### A screen of crystals that contain lanthanum by band gap

The question here is which of 12 crystals that contain lanthanum reaches a band gap of 3.5 eV, within 0.2 eV. Candidates are calculated one after the other with HSE03, using VASP. All crystal structures in this set come from an earlier relaxation with PBE. Each candidate's mean atomic mass was available from the start and is listed below.

```json
[
  {"candidate": "LaFeSe3", "structure": "cubic perovskite", "mean atomic mass (u)": 86.33},
  {"candidate": "LaLuO3", "structure": "P3m1", "mean atomic mass (u)": 72.38},
  {"candidate": "La2CdS4", "structure": "I-42d", "mean atomic mass (u)": 74.07},
  {"candidate": "LaAgSO", "structure": "I-4m2", "mean atomic mass (u)": 73.71},
  {"candidate": "LaSb", "structure": "rock salt", "mean atomic mass (u)": 130.34},
  {"candidate": "LaAlO3", "structure": "P3m1", "mean atomic mass (u)": 42.78},
  {"candidate": "La2YScO6", "structure": "Pm", "mean atomic mass (u)": 50.77},
  {"candidate": "La2HfPbO6", "structure": "R-3", "mean atomic mass (u)": 75.95},
  {"candidate": "Cs2NaLaCl6", "structure": "Fm-3m", "mean atomic mass (u)": 64.04},
  {"candidate": "Cs2LaAgCl6", "structure": "Fm-3m", "mean atomic mass (u)": 72.53},
  {"candidate": "LaAlO3", "structure": "cubic perovskite", "mean atomic mass (u)": 42.78},
  {"candidate": "LaYO3", "structure": "P3m1", "mean atomic mass (u)": 55.16}
]
```

Within crystals that contain lanthanum, previous results show an opposite trend between the two properties: as the mean atomic mass increases, the band gap mostly decreases. The next candidate is chosen with this in mind. First, LaLuO3 is calculated. Its band gap is 5.4 eV. Too high, so the next choice is LaFeSe3, whose mean atomic mass is higher (86.33 u). The result is 0.0 eV. Drawing a straight line through the last two points gives a mean atomic mass of roughly 77.29 u for the target, and the nearest remaining candidate, La2HfPbO6 (75.95 u), yields 3.4 eV. It matches the target of 3.5 eV, so the search ends here.